Finding the thickness of a film with (11-20) faces that gives LiBSe2 (P3m1) a chosen ionisation energy

In this search, the setting that changes is the thickness of a film with (11-20) faces, and the goal is an ionisation energy of 4.58 eV for LiBSe2 (P3m1), within 0.06 eV. All runs use LDA in GPAW. The calculations can only be carried out at a fixed set of settings, namely 3.5, 5.3, 7 and 8.8 Å.

The search opens at 7 Å, with a result of 4.93 eV. The value is above the target, but from one run we cannot yet tell which way the setting should change. A second run at 3.5 Å gives 5.79 eV. That step moved the result away from the target. Turning around, we try 8.8 Å and get 4.61 eV. With this, the target of 4.58 eV is met within the tolerance, and no further runs are needed.